## Going through crystals of space group R3m that contain antimony to match a volume per atom

We're looking through 15 crystals of space group R3m that contain antimony for a volume per atom of 16.718 Å³, with a tolerance of 0.700 Å³. The volume per atom of each candidate is calculated with PBE in SIESTA as we go. For every candidate, we already know the mean atomic mass, listed here:

```
candidate	mean atomic mass (u)
GaInSbN	80.08
AlInSbP	73.63
Al2SbAs	62.66
In2SbAs	106.58
Ga2SbAs	84.03
B2SbN	39.35
Ga5Sb4P	86.66
InB3Sb2P2	56.59
V2MnCoSb2	76.55
B2SbAs	54.58
AlGa3Sb4	90.40
B4Sb2PN	41.47
In2SbP	95.59
ZnSiSb2	84.25
Al2Ga2SbAs3	67.49
```

We can lean on earlier results here. For crystals of space group R3m that contain antimony, a higher mean atomic mass mostly comes with a larger volume per atom.

1. The search opens with ZnSiSb2, with a volume per atom of 29.351 Å³.
2. The value is too high. A crystal with a lower mean atomic mass is taken next, B2SbAs (54.58 u), and gives 16.502 Å³.

That matches 16.718 Å³, so the search ends here after two runs.